## Search for the share of K replaced by Cs that gives KCl (rock salt) the wanted density

The aim is to find the share of K replaced by Cs at which KCl (rock salt) has a density of 1.92 g/cm³ (within 0.06 g/cm³), using PBE calculations carried out with Quantum ESPRESSO 7.5. At 0, 25, 50, 75 and 100 %, and at no other setting, runs could be performed.

At 75 %, the initial value is 2.88 g/cm³.

A second run at 100 % is needed, since the first value lies above the target and says nothing about the direction. It returns 3.17 g/cm³.

That step led away from the target. On the other side, at 25 %, the value is 2.27 g/cm³.

A further step in the same direction, to 0 %, gives 1.93 g/cm³.

Since this is within the tolerance, no further runs are needed, and the search is complete after four runs.